Which of these 15 crystals that contain mercury has a band gap of 0.92 eV, within 0.05 eV? I answered this with r2SCAN calculations in GPAW 26.7.0, one candidate after another. The crystal structures were relaxed beforehand with PBEsol, not with the method used here. For each candidate the table gives the known mean atomic mass.

```
candidate         mean atomic mass (u)
HgCdSe2 (P6_3mc)                117.74
LuVHg (I4mm)                    142.17
MgHgTeSe (P3m1)                 107.87
Cd4HgS5 (I-4)                    81.05
MgHg2Te3 (P3m1)                 134.71
InHg (R-3m)                     157.70
Ti2HgSn (Pmmm)                  103.76
HgSbAs (R3m)                    132.42
Hg2AsBr (P3m1)                  139.00
CsHgAs3O6 (R3)                   59.48
ZnHgSe2 (P6_3mc)                105.98
ZnHgS2 (P3m1)                    82.52
LaHg5 (P6/mmm)                  190.31
HgS (P6_3mc)                    116.33
Hg2TeSe (R3m)                   151.94
```

I rely on a trend seen in earlier results for crystals that contain mercury: those with a higher mean atomic mass mostly have a smaller band gap. For InHg, the first candidate, I get 0.00 eV. Too low, so I move to a lower mean atomic mass and pick Ti2HgSn (103.76 u). The result is 0.00 eV. That is too low, so I take a crystal with a lower mean atomic mass: CsHgAs3O6, with 59.48 u. It gives 2.02 eV. Going by a straight line through the last two results, the target lies near a mean atomic mass of 83.59 u. The closest remaining candidate is ZnHgS2, at 82.52 u, which gives 0.93 eV. So this is the one, found after four runs.